To find which of 13 crystals that contain indium reaches a minimum direct gap of 0.96 eV within 0.10 eV, candidates are calculated in turn with r2SCAN in GPAW. The calculations start from structures that had previously been relaxed with PBE.

Each candidate's mean atomic mass, which is already available, is given in the table below.

```
candidate      structure  mean atomic mass (u)
Al2GaInN4          P-42m                  36.8
AgInTe2            I-42d                 119.5
InCu7O4             C2/m                  52.0
Ga3In3AsP5          P3m1                  65.3
AlGaIn2N4             Pm                  47.8
Y2GaInO6           P-6m2                  45.8
Al2Ga5InAs8           Cm                  69.8
InBP2                R3m                  46.9
Sc5In2N7            C2/m                  39.5
AlInSe3              R32                  75.7
Al5InN6               R3                  27.8
AlGa2In3As3P3       P31m                  69.0
In2Pb2O5            Ima2                  80.4
```

The search is guided by a trend seen in earlier results for crystals that contain indium, where a higher mean atomic mass mostly comes with a smaller minimum direct gap. The first candidate is Sc5In2N7, and its minimum direct gap comes out as 1.33 eV. To bring the value down toward the target, we move to a higher mean atomic mass with AlGaIn2N4, whose mean atomic mass is 47.8 u. Its result is 0.97 eV. The result falls within the tolerance, so this crystal is the one sought, found after two runs.